For Si9GeC4 (Cm), we look for the biaxial strain in the (100) plane at which the volume per atom equals 14.24 Å³ within a tolerance of 0.02 Å³. The answer is found by running PBEsol calculations in the unnamed code at several settings. The settings available for runs are 0, +0.5, +1 and +1.5 %, and each run uses exactly one of them.

The search begins at 0 %, where the result is 14.03 Å³. The result up to here was too low. Given that stretching a crystal usually gives it more volume, the appropriate next setting was +1 %, and it gave 14.23 Å³. That result lies close enough to the target of 14.24 Å³, and no further runs were needed.